Among 10 crystals of three elements, a crystal with a minimum direct gap of 6.4 eV, within 0.2 eV, was sought. Candidates were calculated one after another with GLLB-SC in GPAW 26.7.0. The geometries used here came from an earlier relaxation with PBEsol. For all candidates, the mean atomic mass had been known in advance:

| candidate | structure | mean atomic mass (u) |
|---|---|---|
| Ge3SnC4 | P3m1 | 48.08 |
| AlGaO3 | R3c | 28.94 |
| Al2InN3 | I-4m2 | 35.13 |
| FeAsS | P2_1/c | 54.28 |
| LiPN2 | I-42d | 16.48 |
| MgHgS2 | R3m | 72.25 |
| NaSbN2 | R-3m | 43.19 |
| NbFeSb | half-Heusler | 90.17 |
| HfTiO4 | P-4m2 | 48.39 |
| Ga2SeS | Pmn2_1 | 62.62 |

For crystals of three elements, earlier results showed that the minimum direct gap was mostly smaller where the mean atomic mass was higher. The search made use of this.

The first candidate, NbFeSb, gave a minimum direct gap of 2.0 eV. This was too low, so a crystal with a lower mean atomic mass came next: NaSbN2, with 43.19 u. It gave 3.5 eV. The result fell short of the target, and LiPN2, whose mean atomic mass was 16.48 u, was chosen for its lower mean atomic mass. It gave 7.4 eV. The linear estimate from the last two results pointed to a mean atomic mass of about 23.33 u, and AlGaO3, whose mean atomic mass was 28.94 u, came closest of the remaining crystals. It gave 6.5 eV. With this result, the crystal that had been sought was found after four runs.